At which strain along [11-20] under uniaxial stress does the volume per atom of HfTiSe3S (P3m1) equal 21.666 Å³, within 0.020 Å³? PBE+D3(BJ) calculations in VASP are used to answer this. Runs are available at -0.75, 0, +0.75 and +1.5 % and at no intermediate or further settings.

Starting at 0 %, the calculated value is 21.774 Å³. So far the result is too high. From physics, stretching a crystal usually gives it more volume. Accordingly, −0.75 % was run next, and it gave 21.668 Å³. With 21.668 Å³ at −0.75 %, the target is met after two runs.